This section searches for the share of Te replaced by Se at which Cd5Te4S (R3m) has a density of 5.19 g/cm³, within 0.01 g/cm³. The runs use PET-OMat-S in UPET. At present, the runs are limited to 0, 25, 62.5, 75 and 100 %.

A first calculation at 25 % yields 5.33 g/cm³.

This is too high, and one run does not show which way to go, so a second run follows at 75 %. It gives 5.25 g/cm³.

Still short of the target, though in the right direction. Going on to 100 % gives 5.19 g/cm³.

With the target of 5.19 g/cm³ met within the tolerance, the search ends.